The volume per atom of NbP (I4_1md) and the strain along [110] under uniaxial stress that delivers it

The aim here is to find the strain along [110] under uniaxial stress at which NbP (I4_1md) has a volume per atom of 15.50 Å³, give or take 0.01 Å³, using calculations with PET-OMAD-S in UPET 0.3.1. The calculations can only be run at a fixed set of settings, however: -3, -2, -1 and 0 %.

At 0 %, the starting point, the result is 15.57 Å³. Because stretching a crystal usually gives it more volume, a value that is too high points towards −1 %. Running that setting yields 15.50 Å³. That is within the tolerance, so the search stops here.